Calculations with MACE-MPA-0 in MACE 0.3.16 were used to find at which biaxial strain in the (001) plane the density of Co3Pd (C2/m) came to 9.837 g/cm³, within 0.020 g/cm³. Only the settings -1.5, -0.75, 0, +0.75 and +1.5 % were open to calculation.

The run at 0 % came first and gave 9.627 g/cm³. The value so far was too low. Since stretching a crystal usually lowers its density, the next run used −1.5 %, which gave 9.829 g/cm³. The result lay within the tolerance around the target of 9.837 g/cm³, so no further run was made.